Finding the biaxial strain in the (001) plane at which In2Ge2O7 (Fd-3m) reaches a given minimum direct gap

In this exercise we look for the biaxial strain in the (001) plane at which In2Ge2O7 (Fd-3m) has a minimum direct gap of 1.9 eV, within 0.1 eV. The calculations are done with r2SCAN in GPAW 26.7.0. Runs are available only at 0, +1.2, +2.4 and +3.6 %, and no intermediate settings may be used.

Our first run is made at +2.4 %, and it gives 1.6 eV. The result falls short of the target. To learn which way to go, we add a run at 0 %, which yields 2.1 eV. Drawing a straight line through the last two results, we expect the target near +1.0 %. We therefore run at +1.2 %, the closest setting available, and obtain 1.9 eV. This is within the tolerance of the target, so the search ends here.

For reference, every run from this exercise is collected in the following table in the order it was carried out.

```
strain (%)  minimum direct gap (eV)
2.4                             1.6
0                               2.1
1.2                             1.9
```